### Finding the biaxial strain in the (001) plane that gives AgHgAsS3 (Cc) a chosen volume per atom

The aim is to find the biaxial strain in the (001) plane at which AgHgAsS3 (Cc) has a volume per atom of 23.757 Å³, within 0.020 Å³. Method: PET-OMat-S in UPET. Runs are possible only at the following settings: -1, -0.5, 0, +0.5 and +1 %.

First run: 0 %, result 23.616 Å³.

+0.5 % comes next, because stretching a crystal usually gives it more volume and the value so far is too low. It gives 23.744 Å³.

The result lies within the tolerance, so no further run is needed.